For Si3C (Imm2), which share of Si replaced by B gives a distance to the site's neighbours of 1.905 Å, within 0.010 Å? I find out by running PET-MAD-S 1.6 calculations in UPET 0.3.1. For this exercise, runs are possible at 0, 1.85, 3.33 and 8.33 % only.

Starting at 8.33 %, I obtain 1.674 Å. Too low on the first run, at a setting that cannot be pushed further: so the remaining candidates all lie on one side. The next run uses 3.33 % and gives 1.675 Å.

The last step went the right way but not far enough, so I go further, to 0 %. This gives 1.907 Å. That is within the tolerance, which ends the search.